Among 8 films with (11-20) faces that contain silver, which one has a work function of 3.784 eV, within 0.050 eV? We calculate the work function one candidate at a time with LDA in VASP 6.6.1. Earlier calculations provide the mean nearest-neighbour distance for all of the candidates, collected in this table:

| candidate | crystal structure | film | mean nearest-neighbour distance (Å) |
|---|---|---|---|
| MgAg(11-20) | R-3m | 4.5 Å | 2.779 |
| SrCuAgSi(11-20) | R3m | 8.4 Å | 2.565 |
| CoAg(11-20) | WC type | 7.9 Å | 2.399 |
| AgAuSeS(11-20) | R3m | 4.0 Å | 2.366 |
| Li3Ag2(11-20) | – | 8 Å, Ag at the surface | 2.546 |
| SrAgAs(11-20) | P6_3/mmc | 6.7 Å | 2.712 |
| InAg2(11-20) | R3m | 7.6 Å | 2.753 |
| Ag2F(11-20) | CdI2 type | 5.8 Å | 2.368 |

We lean on earlier results for films with (11-20) faces that contain silver here, which show that those with a larger mean nearest-neighbour distance mostly have a smaller work function. We start with Ag2F(11-20), and its work function comes out as 5.006 eV. The result is too high, so a crystal with a larger mean nearest-neighbour distance comes next: InAg2(11-20), with a mean nearest-neighbour distance of 2.753 Å. It gives 4.386 eV. We're above the target, so we pick MgAg(11-20), whose mean nearest-neighbour distance of 2.779 Å is larger. That gives 3.772 eV. That settles it: this crystal is the one we were looking for.